Using r2SCAN+rVV10 in the unnamed plane-wave code, we go through 11 crystals of space group R3m one at a time, looking for an elastic constant C12 of 20.2 GPa within 4.0 GPa.

The table lists the mean nearest-neighbour distance of each candidate, as known from earlier calculations.

| candidate | mean nearest-neighbour distance (Å) |
|---|---|
| Sb2Te2S | 2.901 |
| ZrTiSn2O6 | 1.997 |
| AlGaSbAs | 2.503 |
| MoSeS | 2.448 |
| ReTeS | 2.494 |
| Cs2TiBr3Cl3 | 2.701 |
| ZrTiSnPbO6 | 2.029 |
| Mo2TeSeS2 | 2.485 |
| GeTe | 2.814 |
| Bi5Sb3 | 3.002 |
| BN | 1.444 |

Earlier results give a guide for crystals of space group R3m: when the mean nearest-neighbour distance is larger, the elastic constant C12 is mostly lower. Our first calculation, for ZrTiSn2O6, gives 125.3 GPa. Since the result is above the target, we pick GeTe, with a larger mean nearest-neighbour distance of 2.814 Å. Result: 19.1 GPa. This is the crystal we were looking for, found after two runs.